Which share of Te replaced by S gives CdTe (zinc blende) a mean nearest-neighbour distance of 2.842 Å? The tolerance is 0.010 Å. Runs with RPBE+D3 in GPAW settle this. Only the settings 0, 25, 50, 75 and 100 % are available for runs.

At 25 % the result is 2.682 Å. The result is too low. A second point is needed to find the direction. At 50 % the value is 2.642 Å. The search went the wrong way. Going to the other side, at 0 %, gives 2.842 Å. The tolerance is met. The search is complete after three runs.

All runs described above appear in the following table. They are given in the order of execution.

| share replaced (%) | mean nearest-neighbour distance (Å) |
|---|---|
| 25 | 2.682 |
| 50 | 2.642 |
| 0 | 2.842 |